The aim is to find the share of Pd replaced by Cu at which the lattice parameter a of Pd (fcc) reaches 3.5517 Å, within 0.0200 Å. This is determined by calculations with PET-OMAD-S in UPET 0.3.1. The admissible settings for a run are limited to 0, 25, 75 and 100 %.

The initial run is made at 25 % and gives 3.8084 Å. This value is too high, and a single run does not show which way to go. A second run is therefore made at 0 %, giving 3.8740 Å. The direction of the last step was wrong. A run at 75 %, on the opposite side, yields 3.6550 Å. The direction was correct, though the step was too small. At 100 %, further along, the result is 3.5641 Å. As this is within the tolerance of the target value, no further runs were made. The search required four runs.

All calculations described above are summarized below in chronological order.

```
share replaced (%),a (Å)
25,3.8084
0,3.8740
75,3.6550
100,3.5641
```